Among 12 crystals with the rock-salt structure that contain selenium, we look for one with a mean nearest-neighbour distance of 2.7428 Å, within 0.0200 Å. Each candidate is calculated in turn with PET-MAD-S 1.6 in UPET.

Each candidate's mean atomic mass is already available, as listed here.

| candidate | mean atomic mass (u) |
|---|---|
| GeSe | 75.80 |
| HgSe | 139.78 |
| ZnSe | 72.18 |
| SbSe | 100.37 |
| CuSe | 71.26 |
| ScSe | 61.96 |
| MgSe | 51.64 |
| SnSe | 98.84 |
| LuSe | 126.97 |
| BiSe | 143.98 |
| InSe | 96.90 |
| PbSe | 143.09 |

The choice of candidate follows a pattern seen earlier for crystals with the rock-salt structure that contain selenium. Where the mean atomic mass is higher, the mean nearest-neighbour distance is mostly larger as well. The first candidate is HgSe, with a mean nearest-neighbour distance of 2.8814 Å. Too high. The next candidate should have a lower mean atomic mass, so we take SbSe (100.37 u). Its result is 2.9767 Å. Against the rule of thumb, SbSe lies further from the target. Other factors than the mean atomic mass play a part, and we go on. To lower the result, we choose MgSe, whose mean atomic mass of 51.64 u is lower. The calculation gives 2.7381 Å. With a value this close to the target of 2.7428 Å, this crystal is the answer, found after three runs.